Our aim was to tune the pressure until the mean nearest-neighbour distance of HfSnPb2O6 (P4/mmm) came within 0.002 Å of 2.178 Å. All runs were done in SIESTA with LDA. The calculations could be done at 0, 2.5, 5 and 10 GPa only.

We started at 10 GPa and got 2.161 Å.

Our current value is too low. From physics we expect that pressure usually brings the atoms closer together. Following that, we chose 5 GPa, and it gave 2.178 Å.

We stopped here, since this result is within the tolerance. In total the search took two runs.